Which of the crystals that contain silicon reaches the wanted band gap

The goal is to find, among 11 crystals that contain silicon, one with a band gap of 2.3 eV ± 0.2 eV. Each candidate is calculated with PBE0 in the unnamed code. The geometries used here were relaxed with PBE in a separate step. For all candidates, the mean atomic mass is known in advance:

| candidate | structure | mean atomic mass (u) |
|---|---|---|
| Ce2SiSnO8 | I-4m2 | 46.3 |
| SiO2 | rutile | 20.0 |
| HfSi4C5 | P3m1 | 35.1 |
| ZnSiO3 | R-3 | 28.3 |
| K2BaSi4 | Ima2 | 46.8 |
| SiSn | R3m | 73.4 |
| HfSiO4 | I4_1/amd | 45.1 |
| La2Si3N4O3 | P-42_1m | 38.8 |
| ZnSi2SnO7 | C2 | 32.0 |
| SiC | P6_3mc | 20.0 |
| Y2Si3N4O3 | P-42_1m | 30.5 |

Among crystals that contain silicon, a higher mean atomic mass has mostly gone with a smaller band gap in earlier results. The search uses this to pick candidates.

First, HfSiO4 is calculated, giving a band gap of 8.0 eV. The result is above the target. We move to a higher mean atomic mass and try SiSn (73.4 u), which gives 1.5 eV. Below the target, so the search turns to a lower mean atomic mass. K2BaSi4, at 46.8 u, yields 2.3 eV. It is the crystal that was looked for, found after three runs.